### Strain along [001] under uniaxial stress as a means of setting the transverse strain of MgO (rock salt)

At which strain along [001] under uniaxial stress does the transverse strain of MgO (rock salt) reach -0.412 %, within 0.040 %? This was determined by rigid-ion Morse calculations in LAMMPS. Calculations are available only at -1.6, -0.8, +0.8 and +1.6 %.

Starting at -0.8 %, the calculation returns 0.215 %.

The result up to this point is too high. Given that a crystal that is stretched in one direction usually shrinks across it, the setting +0.8 % is taken next, and it gives -0.205 %.

The last two runs, joined by a straight line, point to approximately +1.59 %. At +1.6 %, the closest available setting, the value is -0.402 %.

The result is within the tolerance, so no further runs are needed. The search required three runs in total.

The runs described above are listed below in the order in which they were carried out.

| strain (%) | transverse strain (%) |
|---|---|
| -0.8 | 0.215 |
| 0.8 | -0.205 |
| 1.6 | -0.402 |